Searching crystals of space group P3m1 for a target elastic constant C44

To find a crystal with an elastic constant C44 of 62 GPa (tolerance 1 GPa) among 12 crystals of space group P3m1, we calculated candidates individually with PBE in VASP. For each candidate, the table below lists the formation energy from earlier calculations.

```
candidate  formation energy (eV/atom)
Al3AsP2                        -0.575
Mg2ZnCdS4                      -1.054
MgZnCdSe3                      -0.842
ZnCd2HgS4                      -0.522
Zn3TeSeS                       -0.605
Ga2InP3                        -0.327
AlWCN                          -0.241
Mg4Te3Se                       -0.956
InAgPCl                        -0.369
MgZnCdS3                       -0.930
MgZnCdTe3                      -0.582
Si5C                            0.267
```

In earlier results for crystals of space group P3m1, those with a higher formation energy were mostly found to have a higher elastic constant C44, and the candidates were selected accordingly.

1. For AlWCN, the first candidate, the calculated elastic constant C44 is 42 GPa.
2. Being too low, the value calls for a higher formation energy. For Si5C, with 0.267 eV/atom, the result is 62 GPa.

Since its value matches the target of 62 GPa within the tolerance, this crystal is the one that was looked for.